There are 12 crystals of three elements to choose from. The target is a Young's modulus of 231 GPa, with a tolerance of 7 GPa. The candidates are calculated one after another with MACE-MPA-0 in MACE 0.3.16. We begin with known values. The following table gives the volume per atom of each candidate from earlier calculations.

| candidate | structure | volume per atom (Å³) |
|---|---|---|
| V2Zn5Al | C222 | 14.5 |
| Mg3Zn2O5 | Immm | 9.9 |
| PdPt3S4 | Fmmm | 19.2 |
| NbNi2Ge | Pmmn | 13.6 |
| Al2AgAu | P-1 | 17.3 |
| VMoSi | half-Heusler | 16.4 |
| BaSrSb | Imm2 | 40.7 |
| MnCrTe2 | Imm2 | 23.4 |
| MnFe2Ni | P4/mmm | 11.2 |
| MnFe4Co3 | Cmmm | 11.6 |
| Ir7SiGe | P3m1 | 15.0 |
| Sr3Al2O6 | I4/mmm | 13.2 |

The choice of candidate follows earlier results. For crystals of three elements, the Young's modulus mostly falls as the volume per atom rises.

1. I started with PdPt3S4. The calculation gives 74 GPa.
2. The last result is below the target. So I looked for a smaller volume per atom. MnFe2Ni has a volume per atom of 11.2 Å³ and gives 234 GPa.

The result lies within the tolerance. This crystal is the answer, found after two runs.